Using optB88-vdW in CP2K, we calculate the formation energy of 11 crystals that contain barium one by one until a value of -0.985 eV/atom, within 0.080 eV/atom, is found. For each candidate, the volume per atom from earlier calculations is given below.

```
candidate         volume per atom (Å³)
Ba3SrBiSb (Imm2)                  44.1
K3Ba (Fm-3m)                      68.6
BaZrS3 (P3m1)                     25.9
Ba3SrSb2 (Immm)                   43.0
BaHfS3 (P3m1)                     25.5
BaCSIN (P2_1/m)                   26.8
KBa3 (Fm-3m)                      64.3
Ba4Te3S (Pm-3m)                   41.4
BaGeCl4 (P4/nmm)                  27.3
Ba3GeS4 (Pm-3m)                   31.2
Ba3SrBi2 (Immm)                   45.3
```

Earlier results for crystals that contain barium link a larger volume per atom to a higher formation energy in most cases, and the candidates are chosen accordingly.

For KBa3, the first candidate, the formation energy comes out as 0.079 eV/atom. Being above the target, the result calls for a smaller volume per atom. The next candidate, Ba3SrSb2 at 43.0 Å³, gives -0.946 eV/atom. This matches the target of -0.985 eV/atom, so the search ends with this crystal.